Goal: a mean nearest-neighbour distance of 1.8278 Å for YB6 (Pm-3m), within 0.0040 Å, by choosing the biaxial strain in the (001) plane. Method: PBEsol, run in the unnamed code. Runs are available only at 0, +1.5, +3 and +4.5 %.

At 0 %, the first run yields 1.8165 Å.

At this point the value is too low. A known fact helps here: stretching a crystal usually moves its atoms apart. It points the search toward +1.5 %. The value for +1.5 % is 1.8352 Å. 0 % and +1.5 % are neighbouring settings. The target of 1.8278 Å lies between their results. Neither result is within the tolerance. The closest run is +1.5 %, at 1.8352 Å. A straight line between the two results reaches the target at about +0.9 %.